The aim is a minimum direct gap of 2.295 eV (tolerance 0.010 eV) for PbTiO3 (R3m), to be reached by varying the strain along [0001] under uniaxial stress. Calculations use PBEsol in VASP. Only the settings -2, -1, 0, +1 and +2 % are admissible for the calculations.

The first run, at 0 %, gives 2.225 eV.

This is too low, and one run does not show which direction raises it. A second run at +1 % gives 2.291 eV. The search is complete after two runs, since this value matches the target within the tolerance.